## The pressure at which GaAlP2 (P3m1) reaches a given density

This part of the data set asks at which pressure the density of GaAlP2 (P3m1) reaches 3.518 g/cm³, within 0.030 g/cm³. The answer comes from calculations with r2SCAN in GPAW. The data set contains runs for 0, 5, 10 and 20 GPa, and for no other settings.

The first setting tried is 0 GPa, and the result is 3.199 g/cm³. So far the value is too low. It is known that pressure raises the density. This points to 5 GPa as the next setting, and the run there gives 3.362 g/cm³. A straight line through the last two runs reaches the target at about 9.8 GPa. The nearest available setting is 10 GPa, which gives 3.505 g/cm³. That lies close enough to the target of 3.518 g/cm³, so no further runs are needed.